## Search over the thickness of a film with (100) faces for a target surface energy of VO2 (P4_2/mnm)

The aim is a surface energy of 0.734 J/m² for VO2 (P4_2/mnm), within 0.004 J/m². The thickness of a film with (100) faces required is searched for with PET-OMAD-S in UPET 0.3.1. No settings other than 4.5, 6.8, 9.1 and 11.3 Å were considered in the runs.

At 6.8 Å, the first run yields 0.752 J/m².

This is too high, and the direction of the required change is not known from one run, so a second run is made at 11.3 Å. It gives 0.722 J/m².

The target lies between the results at 6.8 Å and 11.3 Å, so 9.1 Å, which lies between them, is tried next. It gives 0.732 J/m².

With this, the tolerance is satisfied. In total, three runs were made.